The task is to find the biaxial strain in the (0001) plane at which TiCrCN (R3m) has a mean nearest-neighbour distance of 2.018 Å, to within 0.001 Å. The calculations use SevenNet-l3i5 in SevenNet 0.13.0. Only -3, -2, -1 and 0 % can be chosen as settings for a run.

Our first calculation is at 0 %. It gives 2.040 Å. The current value is too high, and since stretching a crystal usually moves its atoms apart, we choose -2 % for the next run. It yields 2.017 Å. With 2.017 Å at -2 %, we are within range of 2.018 Å, and the search ends after two runs.